The aim is to find, among 11 crystals of space group Pmm2, one with a maximum zone-centre phonon frequency without LO shift of 1168.3 cm⁻¹ ± 20.0 cm⁻¹. Candidates are calculated one by one with PET-OMAD-S in UPET 0.3.1.

The candidates and their known mean atomic mass are listed here.

```json
[
  {"candidate": "ZrSi3Ge4", "mean atomic mass (u)": 58.25},
  {"candidate": "TaNb5C6", "mean atomic mass (u)": 59.80},
  {"candidate": "Al3Ga3Sb5N", "mean atomic mass (u)": 76.08},
  {"candidate": "Ta2SiGe", "mean atomic mass (u)": 115.65},
  {"candidate": "MgGaP2C2", "mean atomic mass (u)": 30.00},
  {"candidate": "Ta3VSi4", "mean atomic mass (u)": 88.27},
  {"candidate": "Ag2AuSn", "mean atomic mass (u)": 132.85},
  {"candidate": "GaInSbP", "mean atomic mass (u)": 84.32},
  {"candidate": "Ti2Al5W", "mean atomic mass (u)": 51.81},
  {"candidate": "AlIn3Sb2N2", "mean atomic mass (u)": 80.37},
  {"candidate": "AlIn3Sb3As", "mean atomic mass (u)": 101.46}
]
```

Earlier data on crystals of space group Pmm2 show a trend. A higher mean atomic mass mostly comes with a lower maximum zone-centre phonon frequency without LO shift. Ta3VSi4 is calculated first. The maximum zone-centre phonon frequency without LO shift is 413.7 cm⁻¹. The result falls short of the target. We move to Ti2Al5W, with a lower mean atomic mass of 51.81 u, and get 369.1 cm⁻¹. Contrary to the rule of thumb, the result for Ti2Al5W moved away from the target. The mean atomic mass is not the only factor here. We go on. To bring the value up, a crystal with a lower mean atomic mass is chosen. This is MgGaP2C2 (30.00 u), which gives 1180.5 cm⁻¹. That is within the tolerance, so this crystal is the one sought. The search took three runs.